Search over 11 films with (110) faces for a density of states near the Fermi level of 0.560 states/eV per atom within 0.030 states/eV per atom. Method: r2SCAN in the unnamed code, one candidate per run.

Earlier calculations give the mean nearest-neighbour distance of each candidate:

```
candidate,crystal structure,film,mean nearest-neighbour distance (Å)
TiNbC2(110),P4/mmm,6.6 Å,2.145
TiTa3(110),Fm-3m,9.3 Å,2.734
TaC(110),rock salt,14.1 Å,2.177
Sc2CN(110),P4/mmm,11.5 Å,2.251
BeNi(110),CsCl type,3.7 Å,2.205
La2BiTe(110),I4_1/amd,9.2 Å,3.211
TiCo2Hg(110),Heusler,4.3 Å,2.294
Nb8In(110),I4/mmm,13.9 Å,2.799
Ti2CN(110),P4/mmm,12.9 Å,2.092
FeCo(110),CsCl type,8.0 Å,2.415
Ta3WMo2(110),P4/mmm,9.0 Å,2.729
```

Guide: for films with (110) faces, earlier results show a higher density of states near the Fermi level mostly where the mean nearest-neighbour distance is larger.

1. Nb8In(110) comes first and yields 1.083 states/eV per atom.
2. Too high, hence TiCo2Hg(110), with mean nearest-neighbour distance 2.294 Å, which is smaller. It gives 0.933 states/eV per atom.
3. Above the target, so a smaller mean nearest-neighbour distance is needed: Ti2CN(110), at 2.092 Å, gives 0.302 states/eV per atom.
4. A straight line through the last two results puts the target at a mean nearest-neighbour distance of about 2.175 Å. Nearest among those left is TaC(110) (2.177 Å), which gives 0.356 states/eV per atom.
5. Too low. Next is Sc2CN(110), whose mean nearest-neighbour distance is larger (2.251 Å). Result: 0.494 states/eV per atom.

Result: none found. The results so far and the search rule place the wanted mean nearest-neighbour distance between 2.251 Å and 2.294 Å, but no untried candidate lies in that range. Closest: Sc2CN(110), with 0.494 states/eV per atom.